ZrHfO4 (P-4m2): biaxial strain in the (001) plane required for a given minimum direct gap

The aim was to find the biaxial strain in the (001) plane at which the minimum direct gap of ZrHfO4 (P-4m2) reached 4.443 eV, within 0.008 eV. This was determined by calculations with PBE in VASP. Only the settings -2.25, -1.5, -0.75 and 0 % were open to calculation.

The run at 0 % came first and gave 4.337 eV.

At the outermost setting, the first run had returned a value below the target. The search continued on the one remaining side with -1.5 %, which gave 4.438 eV.

This met the tolerance, and the search stopped after two runs.